Here we search among crystals. There are 13 crystals of two elements to choose from. We want a mean nearest-neighbour distance of 1.6434 Å (within 0.0200 Å). Each calculation uses VASP with MS2 and covers one candidate.

We already know the mean atomic mass for every candidate. Here it is:

| candidate | structure | mean atomic mass (u) |
|---|---|---|
| GaSb | zinc blende | 95.7 |
| TiCo | WC type | 53.4 |
| Ta3Nb5 | Pmmm | 125.9 |
| La2O3 | P-3m1 | 65.2 |
| Ru11Mo | Pmm2 | 100.6 |
| YIr2 | cubic Laves | 157.8 |
| BaTe | rock salt | 132.5 |
| In3Ni2 | P-3m1 | 92.4 |
| OsTe2 | Pa-3 | 148.5 |
| LaS | rock salt | 85.5 |
| BeO | zinc blende | 12.5 |
| InP | rock salt | 72.9 |
| FeMo2 | CdI2 type | 82.6 |

Among crystals of two elements, a higher mean atomic mass mostly goes with a larger mean nearest-neighbour distance. This guides our choice. We start with Ta3Nb5. The result is 2.8440 Å. Above the target, so the next candidate should have a lower mean atomic mass. BeO, at 12.5 u, gives 1.6414 Å. This crystal meets the target, 1.6434 Å, and we stop after two runs.